Using LDA in Quantum ESPRESSO, we search for the pressure that brings the density of InAuPd2 (Heusler) to 13.91 g/cm³, accepting any result within 0.03 g/cm³. The available settings are 0, 2.5, 5 and 10 GPa, and any answer must come from this list.

A first run at 0 GPa yields 13.74 g/cm³. Our current value was too low. Physics helps here: pressure raises the density. That fixes the side of the next setting, 5 GPa, and the run there gave 14.09 g/cm³. Taking a straight line through the last two runs, we expect the target near 2.4 GPa. The run at 2.5 GPa, the nearest setting available, gives 13.92 g/cm³. That meets the target of 13.91 g/cm³ within the tolerance, which ends the search after three runs.